Which of 14 crystals that contain lithium has a band gap of 3.588 eV, within 0.300 eV? To answer this, the band gap is computed with SCAN, using GPAW 26.7.0, for one candidate at a time.

Earlier calculations give the formation energy of each candidate, as listed in the following table.

| candidate | formation energy (eV/atom) |
|---|---|
| LiF (rock salt) | −3.149 |
| BaLiH3 (cubic perovskite) | −0.624 |
| Li3Bi (P6_3/mmc) | −0.582 |
| LiCl (NiAs type) | −1.984 |
| Li2Se (antifluorite) | −1.416 |
| LiTlGe (half-Heusler) | −0.165 |
| LiI (rock salt) | −1.493 |
| LiMgSn (half-Heusler) | −0.124 |
| LiH (rock salt) | −0.477 |
| LiCl (CsCl type) | −1.803 |
| LiAg2Ge (Heusler) | −0.172 |
| LiCl (wurtzite) | −2.087 |
| CaLiH3 (cubic perovskite) | −0.563 |
| Li3As (P6_3/mmc) | −0.798 |

Earlier results for crystals that contain lithium show that those with a higher formation energy mostly have a smaller band gap. This guides the choice of candidates.

Starting with LiMgSn, the search obtains a band gap of 0.000 eV.

The value falls short of the target. The next choice is LiI, which has a lower formation energy of −1.493 eV/atom, and the calculation gives 5.006 eV.

Drawing a straight line through the two most recent results points to a formation energy near −1.105 eV/atom. Among the crystals left, Li3As, at −0.798 eV/atom, is nearest, and its result is 1.033 eV.

A linear estimate from the last two results suggests a formation energy of roughly −1.245 eV/atom. The closest remaining candidate is Li2Se (−1.416 eV/atom), which yields 3.456 eV.

This is close enough to the target of 3.588 eV, and the search among the crystals ends here.